Wanted is the biaxial strain in its plane at which the electron affinity of LaBiS2O (single layer) comes to 4.479 eV, give or take 0.006 eV. The answer comes from calculations with PBE in Quantum ESPRESSO 7.5. The available settings are limited to 0, +1, +2 and +3 %.

The search starts at 0 %. The result is 4.372 eV. The first run used an end setting. Its result is too low. So the remaining candidates all lie on one side. The run at +2 % comes next. It yields 4.463 eV. That moved toward the target but stopped short. A run further on, at +3 %, gives 4.482 eV. This is within the tolerance. The search ends. Interpolation between the runs puts exactly 4.479 eV at about +2.84 %.